## Target density among crystals of three elements

This page records a search among 12 crystals of three elements for a density of 2.8 g/cm³, within 0.4 g/cm³. Each candidate is calculated in turn with r2SCAN in VASP.

Already available for all candidates is the mean atomic mass, as listed below.

| candidate | mean atomic mass (u) |
|---|---|
| Al3BP4 (Cc) | 27 |
| Ta2Al5Pt (P4/mmm) | 86 |
| SnPb4Te5 (R-3m) | 159 |
| HfWSi (P3m1) | 130 |
| Rb2TaBr6 (Fm-3m) | 92 |
| SiGeO4 (P6_3) | 27 |
| Ca2Ni6P5 (I4/mmm) | 45 |
| ZnCdO2 (R-3m) | 52 |
| RbLiSe (P4/nmm) | 57 |
| TiTa5C6 (C2/m) | 85 |
| Zn5TeSe4 (I-4m2) | 77 |
| MgSiAs2 (P3m1) | 51 |

For crystals of three elements, earlier results indicate that the density is mostly higher when the mean atomic mass is higher. This trend was applied when selecting candidates.

A first calculation for HfWSi yields 12.2 g/cm³. Since the value is too high, a lower mean atomic mass is looked for. Al3BP4 (27 u) is chosen and gives 2.5 g/cm³. This crystal matches the target of 2.8 g/cm³ within the tolerance and is taken as the result of the search.